The task is to find, among 10 crystals of space group Ibam, a crystal whose effective electron mass is 0.741 mₑ to within 0.020 mₑ. Each candidate is calculated in turn with PBE, using Quantum ESPRESSO.

The table below lists the band gap of every candidate, taken from earlier calculations.

```
candidate   band gap (eV)
Sr2SBr2               3.1
Sr2SCl2               3.2
Sr2SI2                3.1
Sr2ZnP2               0.8
Na2CdAu4S4            1.5
Cs2CdAu4S4            2.1
Sr2CdP2               1.0
Ba2SI2                2.8
Sr2HgP2               0.5
Sr2I2O                3.3
```

The choice of candidates is guided by earlier results for crystals of space group Ibam, in which a larger band gap mostly comes with a smaller effective electron mass.

1. We begin the search with Sr2ZnP2, obtaining an effective electron mass of 0.632 mₑ.
2. Since we are below the target, the next candidate should have a smaller band gap. We choose Sr2HgP2, whose band gap is 0.5 eV, and get 0.753 mₑ.

This is the crystal we wanted, found after two runs.